The question here is which biaxial strain in the (001) plane gives HfTi2N2O (I4mm) a mean nearest-neighbour distance of 2.103 Å, to within 0.002 Å. Calculations with PET-OMat-S, run in UPET 0.3.1, are used to answer it. The possible settings for a run are limited to -4.5, -3, -1.5 and 0 %, so the answer has to be found among these values.

A first calculation at 0 % returns 2.118 Å. So far the result is too high. It is known that stretching a crystal usually moves its atoms apart. The search therefore continues with -1.5 %, and the calculation returns 2.104 Å. The result lies close enough to the target of 2.103 Å, and the search stops after two runs.